For As2H2C9S2Cl2 (P-1), the strain along [001] under uniaxial stress giving a uniaxial stress of 0.531 GPa, within 0.100 GPa, was sought. The runs used r2SCAN+D3(BJ) in the unnamed plane-wave code. Runs were available for -3, -1.5, +1.5 and +3 %, and only for these.

The search began at −3 %, which gave −0.782 GPa. The value so far was too low. Because more stretching needs more tensile stress, the next run used −1.5 %, which gave −0.403 GPa. The straight line through the last two points crossed the target at about +2.2 %. At +1.5 %, the nearest setting, the result was 0.535 GPa. The result lay within the tolerance of the target, so no further runs were made.